This example searches among 11 crystals that contain aluminium. The goal is a band gap of 5.2 eV, within 0.1 eV. Each run calculates one candidate with mBJ in VASP 6.6.1. All structures were first relaxed. This was done with PBEsol. We start from the mean atomic mass, which is known for all candidates:

| candidate | structure | mean atomic mass (u) |
|---|---|---|
| ScAl2BiO6 | R3 | 40 |
| Al2B3As3P2 | Cm | 37 |
| Al2InAs3 | Cmc2_1 | 66 |
| Sc2AlIn2N5 | Imm2 | 42 |
| AlH3 | Pnnm | 8 |
| InAlN2 | Pmc2_1 | 42 |
| Al5GaN6 | C2/m | 24 |
| ScAlCu2O4 | P-3m1 | 33 |
| YScAlN3 | Imm2 | 34 |
| YAl3O6 | R3 | 27 |
| GaAlAs2 | P-4m2 | 62 |

Earlier results for crystals that contain aluminium show that those with a higher mean atomic mass mostly have a smaller band gap. We use this to choose the next candidate.

We start with Al2InAs3. The result is 2.0 eV. We are too low. A crystal with a lower mean atomic mass should help. Al2B3As3P2 has 37 u and gives 0.7 eV. For Al2B3As3P2 the value moved the wrong way. The rule of thumb fails here. The mean atomic mass alone does not decide the result. We continue. We are too low. A crystal with a lower mean atomic mass should help. AlH3 has 8 u and gives 5.2 eV. This matches the target of 5.2 eV, so this crystal is the answer.